## Finding the pressure that gives Ti2MoN3 (Immm) the right lattice parameter a

At what pressure does Ti2MoN3 (Immm) arrive at a lattice parameter a of 2.9796 Å, give or take 0.0020 Å? The search below answers this with PBE calculations in VASP. Runs are available at 0, 4, 8 and 12 GPa and at no other settings.

Starting at 8 GPa, the calculation returns 2.9670 Å. It is known that pressure usually shortens the lattice parameters. Since the value found so far is too low, the search shifts accordingly to 4 GPa, where the result is 2.9793 Å. This is within the tolerance of the target value, so no further runs are needed.